At which biaxial strain in its plane does the mean nearest-neighbour distance of WTe2 (single layer) come to 2.7253 Å, within 0.0009 Å? The search answers this with PET-OMAD-S calculations in UPET 0.3.1. Calculations are available only at 0, +1, +2 and +3 %.

The first run is at 0 %. It gives 2.7202 Å. A result that is too low calls for a change of setting. The change is chosen because stretching a crystal usually moves its atoms apart. +2 % is taken next. It yields 2.7313 Å. By a straight line through the last two results, the target lies at about +0.9 %. Of the available settings, +1 % is nearest. It yields 2.7256 Å. The target of 2.7253 Å is met at +1 %, with 2.7256 Å. In total, three runs were needed.